I look among 12 crystals of space group I-42d for one with a basal-plane phonon-limited electron mobility at 300 K of 218.8 cm²/(V s), within 30.0 cm²/(V s). Each candidate is calculated separately with r2SCAN in VASP 6.6.1. Mobilities combine HSE06 bands (VASP) with GGA electron–phonon couplings (Quantum ESPRESSO). The table below lists the band gap of each candidate, taken from earlier calculations.

| candidate | band gap (eV) |
|---|---|
| AlInP2 | 1.99 |
| B2SeC | 1.06 |
| B2CS | 1.64 |
| BSi2As | 0.27 |
| SiS2 | 3.55 |
| Al2CS | 2.07 |
| CdGeN2 | 1.21 |
| ZnBeS2 | 3.58 |
| GaAlN2 | 3.43 |
| ZnBeO2 | 3.36 |
| Al2TeC | 1.07 |
| ZnBeSe2 | 3.16 |

In earlier results for crystals of space group I-42d, the band gap and the basal-plane phonon-limited electron mobility at 300 K mostly move in opposite directions: a larger band gap usually means a lower basal-plane phonon-limited electron mobility at 300 K. I let this guide the search.

I begin the search with Al2CS and obtain 554.8 cm²/(V s).

The result is above the target. I therefore choose ZnBeSe2, with a larger band gap of 3.16 eV, and get 282.4 cm²/(V s).

From a linear estimate through the last two results, I expect the target near a band gap of 3.41 eV. The closest remaining candidate is GaAlN2, at 3.43 eV. It yields 1018.6 cm²/(V s).

With GaAlN2 I am further from the target than before, against the rule of thumb. Band gap is not all that matters here, and I keep searching. Since the value is too high, I move to ZnBeS2, whose band gap is larger at 3.58 eV. The result is 222.8 cm²/(V s).

That fits 218.8 cm²/(V s) within the tolerance, and the search ends after four runs.